Using PBEsol in VASP 6.6.1, I searched for the share of Y replaced by Sc that brings the maximum zone-centre vibration frequency of YSb (rock salt) to 201.04 cm⁻¹, within 2.00 cm⁻¹. The available settings are 0, 25, 50, 75 and 100 %. No runs are possible between or beyond these values.

The search began at 75 %, with a result of 212.38 cm⁻¹.

The result lies above the target, but one run says nothing about the direction, so I added a run at 50 %. That gave 199.80 cm⁻¹. Since this lies within the tolerance, no further runs were needed. The search took two runs in total.